### Finding a crystal with the wanted elastic constant C12 among crystals with the rock-salt structure

Goal: find which of 12 crystals with the rock-salt structure comes to an elastic constant C12 of 36 GPa, within 5 GPa. I ran WC in Quantum ESPRESSO, one candidate after another.

From earlier calculations I have the volume per atom for every candidate:

| candidate | volume per atom (Å³) |
|---|---|
| YSb | 28.7 |
| YP | 22.0 |
| GeSe | 21.6 |
| LaS | 24.6 |
| TiN | 9.3 |
| ScS | 17.1 |
| KCl | 30.8 |
| CsCl | 41.3 |
| GaN | 9.5 |
| ScN | 11.2 |
| TaC | 11.0 |
| PbSe | 28.4 |

I chose the next candidate using a trend from earlier results for crystals with the rock-salt structure: where the volume per atom is larger, the elastic constant C12 is mostly lower. I started with TiN, which gives 131 GPa. To bring the value down I chose LaS, with a larger volume per atom (24.6 Å³). It gives 25 GPa. Drawing a straight line through the last two results points to a volume per atom near 23.0 Å³. I ran YP, with 22.0 Å³, and got 28 GPa. A straight line through the last two results puts the target at a volume per atom of about 15.1 Å³. The nearest candidate left is ScS (17.1 Å³), and it gives 30 GPa. To bring the value up I chose ScN, with a smaller volume per atom (11.2 Å³). It gives 106 GPa. After five runs, the search ends without a match. Going by the results so far and the rule I used to pick candidates, the crystal I am after should have a volume per atom between 11.2 Å³ and 17.1 Å³, but none of the untried candidates falls in that range. The closest I got was ScS, at 30 GPa.